**A wanted density among crystals that contain zirconium: work so far**

The task is to find, among 15 crystals that contain zirconium, a crystal whose density is 5.6 g/cm³ to within 0.2 g/cm³. Each candidate is calculated separately using VASP with PBE. The candidates are listed below with their known values of mean atomic mass.

```
candidate          mean atomic mass (u)
Zr3HfO8 (Immm)                     48.3
Zr2Pb2N3F3 (Pmmm)                  69.6
Zr2SiGeO8 (Cmmm)                   34.3
ZrHf2S3 (R32)                      90.7
Zr2HfN3 (P-3m1)                    67.2
ZrHfPb2S6 (Pmm2)                   87.6
ZrBrCl (P4/nmm)                    68.9
ZrAlCu2 (Heusler)                  61.3
ZrNbSi2 (Pmc2_1)                   60.1
ZrCrCu6 (Pmm2)                     65.6
ZrTiSi2O8 (P321)                   26.9
ZrInFeAu (P4mm)                   114.7
BaCaZr2O6 (I-42m)                  45.6
ZrTe (NiAs type)                  109.4
ZrHf2CrC4 (C2/m)                   68.5
```

For crystals that contain zirconium, the density is mostly higher where the mean atomic mass is higher, according to earlier results. This guided my choice. Starting with ZrTe, I get 7.5 g/cm³ for the density. Above target, so the next candidate is ZrHfPb2S6, with a lower mean atomic mass of 87.6 u. It gives 5.5 g/cm³. With this result, I have found the crystal I was looking for, after two runs.